Selecting from crystals of space group Pm-3m by their densities of states near the Fermi level

Which of 12 crystals of space group Pm-3m has a density of states near the Fermi level of 0.52 states/eV per atom, within 0.03 states/eV per atom? To answer this, r2SCAN calculations are run in the unnamed plane-wave code on one candidate after another.

Earlier calculations provide the mean nearest-neighbour distance of each candidate, and the table below summarises them.

```json
[
  {"candidate": "MgSc3O", "mean nearest-neighbour distance (Å)": 2.425},
  {"candidate": "Ti3NbN4", "mean nearest-neighbour distance (Å)": 2.142},
  {"candidate": "Ti3InN4", "mean nearest-neighbour distance (Å)": 2.180},
  {"candidate": "Ca3GeP", "mean nearest-neighbour distance (Å)": 2.906},
  {"candidate": "YB6", "mean nearest-neighbour distance (Å)": 1.824},
  {"candidate": "Sc3HfN4", "mean nearest-neighbour distance (Å)": 2.248},
  {"candidate": "Sc3ZnO", "mean nearest-neighbour distance (Å)": 2.353},
  {"candidate": "Lu3ZrTe4", "mean nearest-neighbour distance (Å)": 2.993},
  {"candidate": "Ca3GeN", "mean nearest-neighbour distance (Å)": 2.594},
  {"candidate": "Sr3GaO", "mean nearest-neighbour distance (Å)": 2.773},
  {"candidate": "Hf3TaC4", "mean nearest-neighbour distance (Å)": 2.294},
  {"candidate": "LuRh3B", "mean nearest-neighbour distance (Å)": 2.243}
]
```

The choice was guided by a trend seen in earlier results for crystals of space group Pm-3m, namely that a larger mean nearest-neighbour distance mostly comes with a higher density of states near the Fermi level. The first candidate is Hf3TaC4, and its density of states near the Fermi level comes out as 0.18 states/eV per atom. With the result too low, Ca3GeN is chosen next for its larger mean nearest-neighbour distance of 2.594 Å. It gives 0.71 states/eV per atom. A straight line through the last two results puts the target at a mean nearest-neighbour distance of about 2.486 Å. Of the remaining candidates, MgSc3O comes nearest, with 2.425 Å, and it gives 0.52 states/eV per atom. This value meets the target within the tolerance, so this crystal is the one being looked for.